This report covers a search for the biaxial strain in its plane that gives WTe2 (single layer) a band gap of 1.15 eV within 0.01 eV, based on PBE calculations in Quantum ESPRESSO. Calculations are restricted to the settings -1.5, -0.75, 0, +0.75 and +1.5 %.

At +1.5 %, the first calculation yields 0.92 eV.

Setting 0 % was chosen next. The first run, at the end of the available range, had given a value below the target, which leaves only settings on one side. The run with 0 % gives 1.06 eV.

A straight line through the two latest points meets the target near −0.96 %, so −0.75 % is chosen. Result: 1.15 eV.

That meets the target of 1.15 eV within the set tolerance, so no further runs are needed.